For 8 crystals that contain sodium, an effective hole mass of 1.70 mₑ is sought, within 0.06 mₑ. One candidate at a time is calculated, using LDA in VASP. For each candidate, band gap has already been calculated. The results are given in the table.

| candidate | structure | band gap (eV) |
|---|---|---|
| RbNaPb2Cl6 | P4/mmm | 1.442 |
| CsNa5S6 | Amm2 | 0.666 |
| NaNbBi2O6 | P4mm | 0.965 |
| NaLaZr2O6 | Cm | 3.292 |
| NaLiTa2O6 | Cmmm | 2.274 |
| NaCuS | P4/nmm | 0.450 |
| K3NaS2 | Fd-3m | 1.669 |
| Na2TeH2O | Pm | 1.134 |

The choice is guided by earlier results for crystals that contain sodium. In these, a larger band gap mostly went with a larger effective hole mass.

1. The search begins with NaCuS. It gives 0.31 mₑ.
2. This is too low. So a crystal with a larger band gap is taken next: NaLiTa2O6, with 2.274 eV. It gives 1.69 mₑ.

This crystal is accordingly the one looked for, and no further crystals are examined.